The task is to find the biaxial strain in the (001) plane at which Si3Ge2SnN8 (Pm) has a density of 4.73 g/cm³, within 0.01 g/cm³. Each trial is a PBEsol calculation in VASP 6.6.1. Runs are available at -2.4, -1.2, 0, +1.2 and +2.4 % only, so the answer must be sought among these settings.

Starting at 0 %, the result is 4.58 g/cm³. Our value is too low at this stage. Since stretching a crystal usually lowers its density, the next setting to try is -1.2 %, and it gives 4.65 g/cm³. Drawing a straight line through the two most recent results, we expect the target near -2.6 %. We therefore run at -2.4 %, the closest setting to hand, and obtain 4.73 g/cm³. This meets the target of 4.73 g/cm³ within the tolerance, and the search ends after three runs.